We searched among 10 crystals that contain mercury for one with a band gap of 1.022 eV, within 0.040 eV, calculating the band gap of one candidate at a time with mBJ in VASP. The structures used here had first been relaxed with a different method, LDA. The known mean atomic mass of each candidate is given below.

```
candidate,structure,mean atomic mass (u)
Hg2GeSe4,I-4,112.8
CdHg2Te3,C222,149.4
HfHg2Se4,I-4,127.9
TiHg2Se4,I-4,109.3
Mg4CdHgO6,P2/m,42.2
CdHgSeS,R3m,106.0
Hg3SeS2,P3m1,124.1
Hg2SnSe4,I-4,119.4
CdHg2Se3,C222,125.1
HgPbTeS,R3m,141.9
```

Among crystals that contain mercury, earlier results showed that the band gap was mostly smaller where the mean atomic mass was higher. The search followed this trend.

The first candidate was Hg3SeS2, whose band gap came out as 0.341 eV.

The last value fell short of the target, so CdHgSeS, with its lower mean atomic mass of 106.0 u, was calculated next, giving 1.018 eV.

This crystal fell within the tolerance, so the search was complete after two runs.